Search for a specified ionisation energy in films with (001) faces

This section identifies which of 10 films with (001) faces reaches an ionisation energy of 5.030 eV to within 0.100 eV. Each candidate is calculated in turn with r2SCAN in VASP 6.6.1.

The band gap of each candidate is known from earlier calculations and is listed below.

| candidate | crystal structure | film | band gap (eV) |
|---|---|---|---|
| MgO(001) | rock salt | 4.2 Å | 4.011 |
| Sc2AlN3(001) | I4/mmm | 6.5 Å | 1.172 |
| CdO(001) | rock salt | 7.1 Å | 0.271 |
| TaNO(001) | C2/m | 6.4 Å | 2.340 |
| NbInO4(001) | P2/c | 10.3 Å | 3.138 |
| YN(001) | rock salt | 7.4 Å | 0.766 |
| Na4ZnCdS4(001) | I222 | 21.8 Å | 2.715 |
| HfO2(001) | P4_2/mnm | 6.4 Å | 4.828 |
| BaCuO2(001) | Cmcm | 8.0 Å | 0.759 |
| RbI(001) | – | 8 Å, Rb at the surface | 4.511 |

The choice of candidates follows a trend from earlier results for films with (001) faces: a larger band gap mostly comes with a higher ionisation energy. As the first candidate, HfO2(001) has an ionisation energy of 6.704 eV. This is above the target, so a crystal with a smaller band gap is next: Na4ZnCdS4(001), with 2.715 eV. It gives 5.047 eV. This crystal is therefore the one sought, found after two runs.